# Finding a crystal with a chosen maximum zone-centre phonon frequency without LO shift among crystals of the NiAs type

Candidates are calculated one after another until one has a maximum zone-centre phonon frequency without LO shift of 396 cm⁻¹, within 20 cm⁻¹. The pool holds 12 crystals of the NiAs type. The method is PBEsol in Quantum ESPRESSO. The following table lists each candidate with its mean atomic mass.

```
candidate,mean atomic mass (u)
AuHg,198.8
NiAs,66.8
CoSb,90.3
HfN,96.2
BeS,20.5
VP,41.0
NbS,62.5
VAs,62.9
CoRh,80.9
RuSi,64.6
PdTe,117.0
CdS,72.2
```

Earlier results for crystals of the NiAs type show a trend. Those with a higher mean atomic mass mostly have a lower maximum zone-centre phonon frequency without LO shift. This guides the choice of candidate.

1. The search starts with NiAs. The result is 298 cm⁻¹.
2. The result falls short. Next comes VP, with a lower mean atomic mass of 41.0 u. The calculation gives 426 cm⁻¹.
3. The last two results, joined by a straight line, suggest a mean atomic mass of about 47.0 u. Among those left, NbS (62.5 u) is closest, and it gives 399 cm⁻¹.

This result meets the target of 396 cm⁻¹. The search ends with this crystal.